At which share of N replaced by C does the lattice parameter a of HfTiN2 (P-3m1) reach 3.090 Å, within 0.002 Å? We answer this with r2SCAN calculations in VASP. The choice of settings is limited to 0, 5.56, 12.5 and 25 %.

The first run, at 25 %, gives 3.115 Å. The first result, taken at an end of the range, was too high. This leaves only one direction open. Running with 12.5 % gives 3.101 Å.

The direction was right, the step too short. Going further to 5.56 % gives 3.090 Å. The value is close enough to the target, so the search ends after three runs.